**Searching over biaxial strain in its plane for a target ionisation energy in GaS (single layer)**

I looked for the biaxial strain in its plane at which GaS (single layer) has an ionisation energy of 6.059 eV, allowing 0.020 eV either way, and used PBEsol in ABINIT for every run. The settings are limited to -3, -1.5, 0, +1.5 and +3 %, so any run has to use one of them.

The search began at 0 %, with a result of 6.236 eV. The value is too high, and one run alone does not show the direction. A second run at -3 % gave 6.426 eV. The last two runs put the target at about +2.8 % on a straight line. At +3 %, the nearest available setting, I got 6.065 eV. Since this lies within the tolerance, no further runs were needed. The search took three runs in total.